The aim is to find, among 13 crystals of the CdI2 type, a crystal whose Fermi velocity is 9.879 ×10⁵ m/s to within 0.300 ×10⁵ m/s. Candidates were calculated one after another using PBEsol in VASP. Values of the mean nearest-neighbour distance from earlier calculations are available for all candidates and are shown in the table.

| candidate | mean nearest-neighbour distance (Å) |
|---|---|
| AuPd2 | 2.75 |
| Nb2Ge | 2.61 |
| AsTe2 | 2.91 |
| TiW2 | 2.71 |
| BaGe2 | 2.82 |
| Ru2Mo | 2.59 |
| PtRu2 | 2.61 |
| Ta2Ge | 2.63 |
| PtBi2 | 2.76 |
| MgAl2 | 2.87 |
| VCr2 | 2.41 |
| Ti2Se | 2.57 |
| RhTe2 | 2.64 |

Earlier results for crystals of the CdI2 type show that those with a larger mean nearest-neighbour distance mostly have a higher Fermi velocity. This tendency guides the choice of the next candidate.

The value obtained for RhTe2, the starting candidate, is 6.496 ×10⁵ m/s. The value lies below the target. BaGe2, whose mean nearest-neighbour distance is larger at 2.82 Å, is therefore calculated next and gives 4.414 ×10⁵ m/s. Against the rule of thumb, BaGe2 takes the result further from the target. This indicates that the mean nearest-neighbour distance does not account for everything, and the search is continued. As the result falls short of the target, the search moves to a larger mean nearest-neighbour distance. The next candidate, AsTe2 (2.91 Å), yields 9.935 ×10⁵ m/s. This is the crystal that was looked for, and the search concludes after three runs.